Target: a volume per atom of 23.7 Å³ for NaBiS2 (I4_1/amd), within 0.1 Å³. The biaxial strain in the (001) plane is varied in PBEsol runs with VASP. The only available settings are -2, -1, 0, +1 and +2 %.

The search starts at +1 %, which gives 23.3 Å³.

The value so far is too low. Since stretching a crystal usually gives it more volume, the next run uses +2 %, which gives 23.7 Å³.

That meets the target: at +2 %, the result is 23.7 Å³, after two runs.